The task is to find which of 15 crystals of space group Pmn2_1 reaches a formation energy of −1.7961 eV/atom ±0.0900 eV/atom. Candidates are run one by one with PBEsol in VASP 6.6.1. Previous calculations provide the mean nearest-neighbour distance for each candidate, listed below.

| candidate | mean nearest-neighbour distance (Å) |
|---|---|
| Hg2TeS | 2.60 |
| KLaSiCO6 | 1.66 |
| OsSnSe | 2.50 |
| GaAlP2 | 2.36 |
| MoSnS5 | 2.25 |
| NiIrGe2 | 2.40 |
| TiSiO4 | 1.82 |
| ZnBeO2 | 1.72 |
| MnFeP2 | 2.22 |
| CuSnSb | 2.57 |
| AgSbF4 | 2.21 |
| MgCdGe2O6 | 1.95 |
| TaNiSiGe | 2.41 |
| ScTaAl2 | 2.64 |
| MnCo2WP2 | 2.26 |

Going by past results for crystals of space group Pmn2_1, those with a larger mean nearest-neighbour distance mostly show a higher formation energy, and the candidate is chosen accordingly. First candidate TiSiO4, result −2.9408 eV/atom. Fell short. Next, AgSbF4, whose mean nearest-neighbour distance is larger at 2.21 Å, gives −1.8189 eV/atom. So this one matches −1.7961 eV/atom, and the search ends here.